Search for the thickness of a film with (100) faces that sets the electron affinity of SrBrF (P4/nmm)

At what thickness of a film with (100) faces does the electron affinity of SrBrF (P4/nmm) reach 1.573 eV, within 0.040 eV? Calculations with PBE in CP2K are used to answer this. Structural relaxation was done separately, with PBEsol, before these calculations. The available settings are limited to 4.2, 6.3, 8.4 and 10.5 Å.

The first run, at 8.4 Å, gives 1.689 eV. This exceeds the target. A second run at 6.3 Å is needed to find the direction, and it gives 1.692 eV.

The change took the value away from the target, so 10.5 Å is tried next, with 1.596 eV. This meets the target of 1.573 eV within the tolerance, and no further runs are needed.